We need the share of Al replaced by Ga that brings the Poisson's ratio of Al2O3 (R-3c) to 0.307, within 0.004. Runs are made with SevenNet-l3i5 in SevenNet. Results can be obtained only for 0, 25, 50, 75 and 100 %.

At 75 %, the first calculation gives 0.300.

Below target. We try 25 % to learn which way to move. It gives 0.267.

Wrong direction. We move to the other side, to 100 %. Result: 0.319.

The search ends without a match. 75 % and 100 % are neighbours, and their results bracket 0.307. Both miss the tolerance. The closest is 75 % at 0.300. Linear interpolation puts the target near 84 %.